**A target density among crystals of space group Pm-3m**

The aim was to find, among 12 crystals of space group Pm-3m, one whose density is 4.2 g/cm³ to within 0.2 g/cm³, calculating candidates one after another with PBEsol in VASP 6.6.1.

The candidates and their known mean atomic mass are as follows.

```
candidate	mean atomic mass (u)
Hf3TiC4	78.9
BaSr3Cl8	57.0
Ce3InO	110.2
La4SbP3	96.3
Se	79.0
Zr3VN4	47.6
Li8SeO3	15.2
ScRh3C	73.1
Cd3PbSe4	107.5
Sc4Sb3P	72.0
Ba3GeSe4	100.1
Cs3NaF4	62.2
```

The choice is guided by earlier results for crystals of space group Pm-3m, in which a higher mean atomic mass mostly came with a higher density.

A first calculation for Cd3PbSe4 yields a density of 7.5 g/cm³. This is too high, so we turned to a crystal with a lower mean atomic mass: Sc4Sb3P, whose mean atomic mass is 72.0 u, gives 5.2 g/cm³. The last two results, taken on a straight line, call for a mean atomic mass near 56.6 u, and the best match remaining, BaSr3Cl8 with 57.0 u, gives 3.3 g/cm³. A straight line through the last two results puts the target at a mean atomic mass of about 64.1 u. Of the remaining candidates, Cs3NaF4 (62.2 u) comes nearest, and it gives 4.3 g/cm³. That is close enough to the target, 4.2 g/cm³, and the search ends with this crystal after four runs.